At which biaxial strain in the (0001) plane does the density of WSe2 (P6_3/mmc) reach 8.849 g/cm³, within 0.030 g/cm³? Calculations with PBE+D3(BJ) in VASP 6.6.1 answer this. The calculations can be done at 0, +1.5, +3 and +4.5 % only.

The first run, at +1.5 %, gives 9.296 g/cm³. A value that is too high calls for a change of setting. Since stretching a crystal usually lowers its density, the change went toward +4.5 %. This gave 8.864 g/cm³. The result lies within the tolerance. No further runs are needed.